# Matching a set electron affinity within a group of films with (0001) faces

The task is to find a crystal among 15 films with (0001) faces whose electron affinity is 1.7 eV. A deviation of 0.2 eV is allowed. We calculate one candidate after another with r2SCAN in VASP. The structures used here come from an earlier relaxation with PBE.

The band gap of each candidate was calculated earlier. The next table gives these values.

```
candidate         crystal structure                               film  band gap (eV)
Ge3Br(0001)                       –  10 Å, H-capped, Br at the surface          0.203
Si3N4(0001)                  P6_3/m                              5.9 Å          2.693
Li2AgP(0001)               P6_3/mmc                              7.7 Å          0.296
Ge15As2N18(0001)                  –             8 Å, As at the surface          1.186
Al2O3(0001)                    R-3c                              6.6 Å          5.705
Ge3Cl(0001)                       –  10 Å, H-capped, Cl at the surface          0.229
Ge3N4(0001)                  P6_3/m                              7.8 Å          1.022
Ge3H(0001)                        –   10 Å, H-capped, H at the surface          0.375
Rh2O3(0001)                    R-3c                              7.0 Å          0.534
Lu2O3(0001)                   P-3m1                              5.8 Å          4.264
AlGaO3(0001)                    R-3                             17.9 Å          4.215
Ge15Sb2N18(0001)                  –             8 Å, Sb at the surface          0.882
Te(0001)                     P3_121                              6.0 Å          0.494
In2S3(0001)                    R-3c                             11.9 Å          1.246
Si2SO3(0001)                      –              7 Å, S at the surface          3.298
```

Earlier results for films with (0001) faces show a trend. Those with a larger band gap mostly have a smaller electron affinity. We use this to choose the next candidate.

AlGaO3(0001) is calculated first. Its electron affinity is 2.7 eV. The result is above the target. The next candidate should have a larger band gap. We take Al2O3(0001), whose band gap is 5.705 eV. It gives 1.5 eV. This crystal meets the tolerance. The search ends after two runs.